# Adjustment of biaxial strain in its plane to obtain a prescribed minimum direct gap for SbAsN2 (single layer)

It is to be determined at which biaxial strain in its plane the minimum direct gap of SbAsN2 (single layer) reaches 2.242 eV, within 0.005 eV. This is answered by calculations with LAK in VASP. The geometries are those obtained from an earlier relaxation with PBE. Only the settings 0, +0.75, +1.5 and +2.25 % are available for runs.

The first run is made at 0 % and gives 2.349 eV. Because the first run was placed at the end of the available range and its value was too high, the search is restricted to the settings on one side. The next run uses +0.75 %, and 2.328 eV is obtained. Since the last change brought the value closer but not yet to the target, a run at +2.25 %, beyond the previous setting, is carried out and yields 2.244 eV. The target is thereby met within the tolerance, so no further runs are made.